Using PBEsol in SIESTA, we searched for the strain along [1-100] under uniaxial stress giving an effective hole mass of 1.117 mₑ for WMoSe2S2 (P-3m1), to within 0.007 mₑ. All structures had first been relaxed with r2SCAN+D3(BJ). Only the settings -1, -0.5, 0, +0.5 and +1 % were accessible to the calculations.

At 0 %, the first result was 1.103 mₑ. Too low, with no direction known from one run: the next run was at +1 % and gave 1.040 mₑ.

The direction was wrong, so we turned to −0.5 % on the opposite side. This gave 1.139 mₑ. The target of 1.117 mₑ fell between the results of two adjacent settings, −0.5 % and 0 %. Neither was within the tolerance, so the search found no setting. The closest result, 1.103 mₑ, came from 0 %. A linear estimate placed the target near −0.19 %.